Which of the crystals with the zinc-blende structure comes closest to a target elastic constant C12

Among 9 crystals with the zinc-blende structure, which one reaches an elastic constant C12 of 99.60 GPa, within 2.00 GPa? Candidates are calculated one by one with SevenNet-l3i5+D3(BJ) in SevenNet. Earlier calculations give the mean nearest-neighbour distance of every candidate, listed below.

```
candidate  mean nearest-neighbour distance (Å)
BAs                                      2.067
GaAs                                     2.461
ZnSe                                     2.453
InAs                                     2.649
MgSe                                     2.563
HgSe                                     2.681
AlAs                                     2.455
CdSe                                     2.653
GaN                                      1.956
```

Among crystals with the zinc-blende structure, a larger mean nearest-neighbour distance mostly goes with a lower elastic constant C12, at least in earlier results. That is a useful guide here. A first run on ZnSe yields 58.52 GPa. That is too low, so a crystal with a smaller mean nearest-neighbour distance comes next: BAs, whose mean nearest-neighbour distance is 2.067 Å. It gives 100.20 GPa. It falls within the tolerance, so the crystal has been found.